Aim: find the strain along [010] under uniaxial stress at which NiPtSi2 (Pmc2_1) has a density of 9.489 g/cm³, within 0.008 g/cm³. Method: r2SCAN, run in VASP 6.6.1. The available settings are 0, +1.2, +2.4 and +3.6 %, and no others.

The first run, at 0 %, gives 9.556 g/cm³. So far the result is too high. It is known that stretching a crystal usually lowers its density. The search therefore moves to +2.4 %, which gives 9.471 g/cm³.

The results at 0 % and +2.4 % bracket the target. At +1.2 %, between them, the value is 9.513 g/cm³. No available setting reaches 9.489 g/cm³ within the tolerance. The target sits between the neighbouring settings +1.2 % and +2.4 %, and a straight line between their results meets it at about +1.9 %. The nearer of the two is +2.4 %, which gives 9.471 g/cm³.